To find which of 13 crystals of space group P-3m1 that contain oxygen reaches a volume per atom of 23.61 Å³ within 0.60 Å³, the candidates are calculated one after another with VASP at the PBE level. Listed below is the known mean atomic mass of each candidate crystal.

```
candidate  mean atomic mass (u)
Sr2ZrO3                      52
Mg2CdO3                      35
LiAl2O3                      18
Al6O                         25
KHf3O2                      101
HfSi2O6                      37
MgH2O2                       12
CdPbO2                       88
Ba5HfO2                     112
Ta2SiO2                      84
LiHf2O2                      79
Li2AlO                       14
Y2Si3O                       46
```

Earlier results for crystals of space group P-3m1 that contain oxygen point to a common trend: where the mean atomic mass is higher, the volume per atom is mostly larger as well. This relation guided the choice of candidates.

Beginning with Ta2SiO2, one obtains a volume per atom of 12.78 Å³. Because the last value is too low, Ba5HfO2 is chosen next for its higher mean atomic mass of 112 u, yielding 33.83 Å³. A straight line through the last two results puts the target at a mean atomic mass of about 98 u. Of the remaining candidates, KHf3O2 comes nearest with 101 u, and it gives 17.56 Å³. Taken together, the results obtained so far and the rule that guided the search place the desired crystal at a mean atomic mass between 101 u and 112 u, yet none of the untried candidates falls within that window. The closest value came from KHf3O2, at 17.56 Å³.